### Which of the films that contain gallium comes closest to the wanted ionisation energy

This search runs through 12 films that contain gallium to find an ionisation energy of 6.620 eV, allowing 0.050 eV. Calculations with LDA in SIESTA are done for one crystal at a time. The geometries come from an earlier relaxation with PBEsol. For each candidate, the band gap is already available from previous calculations.

```
candidate,crystal structure,film,band gap (eV)
Ga3AsN2(100),Imm2,5.1 Å,0.93
Ga3In2P5(11-20),R3m,4.0 Å,1.77
AlGa4P5(11-20),R3m,3.8 Å,1.84
GaInO3(0001),R-3,14.1 Å,1.77
AlGaInSb3(11-20),P3m1,4.4 Å,1.19
Ga2AsP(11-20),R3m,3.9 Å,1.67
GaAlAs2(11-20),R3m,8.0 Å,1.05
MgGaInO4(11-20),R3m,8.4 Å,1.75
AlGaO3(11-20),R3c,7.3 Å,2.20
Al3Ga2As3P2(010),Cm,5.9 Å,0.29
InGaZnO4(11-20),R3m,6.6 Å,1.65
Cs2Ga2Br3Cl3(110),Fmm2,15.0 Å,0.94
```

In earlier results for films that contain gallium, the band gap and the ionisation energy mostly rise together: a larger band gap comes with a higher ionisation energy. The search uses this. GaAlAs2(11-20) is calculated first and gives an ionisation energy of 5.311 eV. The value lies below the target. Next comes AlGaO3(11-20), which has a larger band gap, namely 2.20 eV, and gives 7.329 eV. The result exceeds the target. The next candidate should have a smaller band gap, and InGaZnO4(11-20), at 1.65 eV, is chosen. It yields 6.612 eV. The target was 6.620 eV. This crystal meets it within the tolerance, so the search stops here.